Search over thickness of a film with (010) faces for a prescribed work function of HfTiN (Cmmm)

Using SIESTA 5.4.2 with PBEsol, we determined which thickness of a film with (010) faces brings the work function of HfTiN (Cmmm) to 3.088 eV, allowing a deviation of 0.001 eV. Runs are available at 3.7, 7.5, 11.2 and 15 Å and at no other settings.

A calculation at 3.7 Å gives a value of 3.284 eV.
Since the first run was made at an extreme setting and the value obtained was too high, the remaining settings all lie on one side. Of these, 11.2 Å is the next, and it gives 3.088 eV.
As this falls within the tolerance, the search stops, having taken two runs in total.